The question is at which biaxial strain in the (100) plane the in-plane stress of AlCuSe2 (I-42d) reaches -1.547 GPa, within 0.200 GPa. Calculations with PBEsol in SIESTA 5.4.2 answer it. Runs are available only at -2, -1, +1 and +2 %.

At -1 %, the first run gives -0.803 GPa.

So far the result is too high. Because more stretching needs more tensile stress, the search moved to -2 %. That run gave -1.629 GPa.

This is within the tolerance of the target, so the search stops.

Between the runs, interpolation gives about -1.90 % for exactly -1.547 GPa.